I looked for the biaxial strain in the (0001) plane at which the maximum zone-centre phonon frequency without LO shift of SrMgSe2 (R-3m) hits 245.63 cm⁻¹ (tolerance 0.70 cm⁻¹), using PBEsol in VASP 6.6.1. Runs are only available at -1.5, -0.75, 0, +0.75 and +1.5 %.

At 0 % the result is 252.66 cm⁻¹. Too high, but one run can't show which way to move. A second run at +1.5 %: 245.85 cm⁻¹. 245.85 cm⁻¹ at +1.5 % is close enough to 245.63 cm⁻¹. That took two runs.